The aim is to find which of 11 crystals of space group C2/m has a minimum direct gap of 1.2 eV, within 0.1 eV. The minimum direct gap is calculated for one candidate at a time with PW91 in SIESTA 5.4.2.

The following table gives the volume per atom of every candidate. These values come from earlier calculations.

```
candidate   volume per atom (Å³)
LiNbO3                      12.5
Si2Ge                       21.8
Al2O3                        9.7
Pb6Se5S                     30.0
Li2Al3AgO6                   9.6
ZnSiO3                       9.8
Ba2GePbF12                  15.6
Pb8Se5S3                    29.3
Ba2LaSbO6                   16.8
Ba2LaTaO6                   16.5
V2Cd2O7                     14.4
```

The choice was guided by earlier results for crystals of space group C2/m, in which a larger volume per atom mostly comes with a smaller minimum direct gap.

1. For the first candidate, V2Cd2O7, the result is 2.6 eV.
2. Too high a value calls for a larger volume per atom. The next candidate, Si2Ge with 21.8 Å³, gives 1.2 eV.

Since the result agrees with 1.2 eV, this crystal is the one that was looked for.